### Candidates for a given formation energy among crystals of four elements

Among 11 crystals of four elements, a crystal with a formation energy of -0.6873 eV/atom, within 0.0600 eV/atom, is sought. Candidates are calculated one after the other with PBE in VASP. The mean nearest-neighbour distance of each candidate, as known from earlier calculations, is listed in the following table.

```
candidate           mean nearest-neighbour distance (Å)
NaLi3C2O6 (C2/m)                                  1.557
Sc2Al3In3N8 (Cmm2)                                2.017
MgHgPbSe3 (P-6)                                   2.829
Li2Co3SbO8 (R-3m)                                 1.947
Cd4Te2SeS (R3m)                                   2.702
VInAg2O5 (P4mm)                                   2.068
Sc2Al3InN6 (Amm2)                                 2.059
GeSn4Te4Se (R3m)                                  3.005
Y2AlFeO6 (P4/mmm)                                 2.015
Al4Ga4P7N (Cm)                                    2.271
Mg4Te2SeS (Imm2)                                  2.704
```

In choosing candidates, use is made of earlier results for crystals of four elements, in which a higher formation energy was mostly found where the mean nearest-neighbour distance was larger.

A first calculation was made for Sc2Al3InN6, giving -1.0282 eV/atom. The value is too low. The search moves to a larger mean nearest-neighbour distance. For Al4Ga4P7N, with 2.271 Å, the result is -0.4683 eV/atom. According to a straight line through the last two results, a mean nearest-neighbour distance of about 2.188 Å is needed. The nearest remaining candidate, VInAg2O5 (2.068 Å), gave -1.0131 eV/atom. The search has been concluded without a match. On the basis of the results obtained so far and the rule used to guide the search, the wanted crystal is expected to have a mean nearest-neighbour distance between 2.068 Å and 2.271 Å, but none of the untried candidates falls in that range. The closest result, -0.4683 eV/atom, was obtained for Al4Ga4P7N.